Finding the biaxial strain in the (001) plane that gives BaTiO3 (cubic perovskite) the mean nearest-neighbour distance I want

The aim is to locate the biaxial strain in the (001) plane for which the mean nearest-neighbour distance of BaTiO3 (cubic perovskite) comes to 2.1284 Å within 0.0020 Å, using PBEsol in VASP 6.6.1. Runs are only possible at -2.4, -1.6, -0.8 and 0 %, so the answer has to come from one of those settings.

A first calculation at 0 % comes out at 2.1505 Å. Because stretching a crystal usually moves its atoms apart, a result that is too high points toward -0.8 %. Running that setting gives 2.1387 Å. Following a linear estimate based on the last two runs, the target lies near -1.50 %. The nearest available choice, -1.6 %, gives 2.1271 Å. That meets the target within the tolerance, so we can stop here.